**Selecting a crystal by Debye temperature from crystals of two elements**

Which of 12 crystals of two elements comes to a Debye temperature of 388 K, within 20 K? Calculations with PBEsol in VASP, made one candidate at a time, answer this.

The following table gives the known mean atomic mass for every candidate.

| candidate | structure | mean atomic mass (u) |
|---|---|---|
| ZnNi | P4/mmm | 62.04 |
| NaBi | P4/mmm | 115.98 |
| CoAg | WC type | 83.40 |
| CoSe2 | Pnnm | 72.29 |
| KNa | CsCl type | 31.04 |
| NaHg2 | P6/mmm | 141.39 |
| Si11Ge | Pmm2 | 31.80 |
| CaO | rock salt | 28.04 |
| Fe3Sb | Cu3Au type | 72.32 |
| AgW3 | Immm | 164.85 |
| TiO2 | rutile | 26.62 |
| MoN | WC type | 54.98 |

Earlier results for crystals of two elements show that those with a higher mean atomic mass mostly have a lower Debye temperature, and I used this to guide the choice.

A first calculation for NaBi gave 172 K. With the result too low, a lower mean atomic mass was called for, and CoSe2 (72.29 u) came next, giving 382 K. With this result inside the tolerance, this crystal is the one sought, found after two runs.